Using the unnamed code and PBEsol, a series of runs was performed on Ti2TaNbRu4 (P4/mmm) to locate the biaxial strain in the (001) plane at which its mean nearest-neighbour distance equals 2.697 Å within 0.001 Å. Only the following settings can be computed: -1, 0, +1 and +2 %.

Starting at 0 %, the calculation returns 2.678 Å. So far the value is too low. It is known that stretching a crystal usually moves its atoms apart. The search therefore continues with +1 %, and the result is 2.686 Å.

The last two runs, joined by a straight line, point to approximately +2.4 %. At +2 %, the closest available setting, the value is 2.697 Å. The tolerance is satisfied with this run, which concludes the search after three runs.